# Screening crystals of space group P6_3/mmc for a set value of mean nearest-neighbour distance

This report tracks a search among 10 crystals of space group P6_3/mmc for a mean nearest-neighbour distance of 2.63 Å within 0.02 Å, using LDA in VASP 6.6.1, one candidate per run.

Known mean atomic masses of the candidates:

| candidate | mean atomic mass (u) |
|---|---|
| NbN | 53 |
| HfNb2C | 94 |
| TaS2 | 82 |
| InPd2 | 109 |
| TiNb2C | 61 |
| Ti2AlC | 34 |
| ZrNb2C | 72 |
| Pd2Ge | 95 |
| InFeO3 | 44 |
| ScInO3 | 42 |

For crystals of space group P6_3/mmc, earlier results link a higher mean atomic mass mostly to a larger mean nearest-neighbour distance. The next candidate is chosen accordingly.

InFeO3 comes first and gives 1.94 Å. Too low. We move to a higher mean atomic mass and take InPd2 (109 u), which gives 2.64 Å. With the target, 2.63 Å, met, this is the crystal sought. The search ends after two runs.